Among 10 crystals that contain hafnium, I looked for one with a minimum direct gap of 6.25 eV, within 0.10 eV, calculating one at a time with HSE06@PBE in GPAW. Relaxation of the structures was done earlier, with PBE.

For guidance I had the mean atomic mass of all candidates already, as in this table.

```
candidate	mean atomic mass (u)
HfSi3O8 (P2)	32.56
Hf3GeO8 (Pmmm)	61.34
HfSiO4 (C2)	45.10
MgHf2ZnO6 (R3)	54.27
Y4ZrHfO10 (Amm2)	49.08
Ba2Hf2N3F3 (P-4m2)	73.07
HfGe2SnO6 (P4/mmm)	53.85
Li2HfMoO6 (R3)	38.43
SrHf2SnO6 (P4/mmm)	65.93
Hf5GeN8 (R-3m)	76.94
```

Among crystals that contain hafnium, a higher mean atomic mass has mostly gone with a smaller minimum direct gap in earlier results. That steered which candidate I picked next.

Starting with SrHf2SnO6, I got a minimum direct gap of 4.25 eV. Too low, so I picked Y4ZrHfO10, whose mean atomic mass of 49.08 u is lower. Its result was 5.97 eV. A linear estimate from the last two results gives a mean atomic mass of about 46.34 u. The nearest candidate still left was HfSiO4 (45.10 u), which gave 6.22 eV. This one fits, and the search ended after three runs.